The task was to determine at which biaxial strain in the (100) plane Ce2InCoAg (Pmc2_1) has a strain normal to the plane of −2.478 % to within 0.200 %. I answered it with MACE-MPA-0 runs in MACE. In this setup, runs are possible only at -2, -1, +1 and +2 %.

I started at +1 % and obtained −1.185 %.
So far the result is too high. It is known that a crystal that is stretched in a plane usually gets thinner across it. On that basis I continued with +2 %, which gave −2.369 %.
The result lies within the tolerance of the target, so no further runs are needed.